Which of 10 point defects in crystals that contain gallium has a change in volume per atom of −2.02 %, within 0.10 %? The change in volume per atom is determined for one candidate at a time with the unnamed code using PBE+D3(BJ). The distance to the site's neighbours of each candidate is known from earlier calculations and is listed in the following table.

| candidate | crystal structure | defect | mean distance to neighbours (Å) |
|---|---|---|---|
| GaSe | P6_3/mmc | 6.25% Bi | 2.72 |
| Ga3InSe4 | P3m1 | Zn-doped, cell of 32 atoms | 2.45 |
| Ga3InSe2S2 | P3m1 | Sn-doped, cell of 32 atoms | 2.62 |
| Ga2In2TeSe3 | Cm | P-doped, +1% biaxial strain in the (100) plane, cell of 32 atoms | 2.44 |
| Ga3In3Te4Se2 | Cm | Br-doped, cell of 36 atoms | 2.81 |
| GaInTeSe | Cm | Br-doped, cell of 32 atoms | 2.79 |
| Ga4Se3S | P3m1 | 6.25% Pb | 2.76 |
| GaIn3Se4 | P3m1 | Br-doped, cell of 32 atoms | 2.82 |
| Ga2TeSe | R3m | 14.3% As, −0.5% biaxial strain in the (0001) plane | 2.47 |
| Ga3TlGe4Te4 | Cm | Zn-doped, cell of 24 atoms | 2.59 |

The choice of candidates was guided by earlier results for point defects in crystals that contain gallium, in which a larger distance to the site's neighbours is mostly accompanied by a larger change in volume per atom.

Beginning with Br-doped GaInTeSe, one obtains a change in volume per atom of −0.17 %.

The value lies above the target, which points to a candidate whose distance to the site's neighbours is smaller. For Zn-doped Ga3TlGe4Te4, with 2.59 Å, the result is −1.30 %.

A straight line through the last two results puts the target at a distance to the site's neighbours of about 2.46 Å. Of the remaining candidates, Zn-doped Ga3InSe4 comes nearest with 2.45 Å, and it gives −1.98 %.

The crystal thus satisfies the requirement, and the search concluded after three runs.